We search among 15 crystals of space group Cm for one with a Young's modulus of 122 GPa within 5 GPa, computing one candidate after the other with SevenNet-l3i5+D3(BJ) in SevenNet 0.13.0. Earlier calculations supply the volume per atom for all candidates. We list them in the table below.

```
candidate      volume per atom (Å³)
GaIn5Se6                      28.88
Bi2Sb4Te8Se                   31.58
HfTi2Pb3O9                    13.24
HfIn2SiO7                     13.69
Al2GaIn3Sb6                   31.77
ScInTe3                       29.42
Zn8TeSeS6                     20.96
ScTaNbAlO8                    12.97
AlGa4InN6                     11.93
Bi2Sb2Te2Se3S                 28.25
In2SiGeO7                     12.67
GeSnBi4Te8                    32.33
In4TeSeS2                     29.82
Al3In3Se4S2                   26.03
Al3In5As4P4                   24.75
```

To choose candidates, we use a trend from earlier results: among crystals of space group Cm, a larger volume per atom mostly comes with a lower Young's modulus. We start with Zn8TeSeS6, which gives 64 GPa. Since the value is too low, we choose ScTaNbAlO8, with a smaller volume per atom of 12.97 Å³, and obtain 150 GPa. A linear estimate from the last two results suggests a volume per atom of roughly 15.57 Å³. The closest remaining candidate is HfIn2SiO7 (13.69 Å³), which yields 106 GPa. That is too low, so we take a crystal with a smaller volume per atom: HfTi2Pb3O9, with 13.24 Å³. It gives 122 GPa. This meets the target 122 GPa, so this crystal is the one we look for. The search ends after four runs.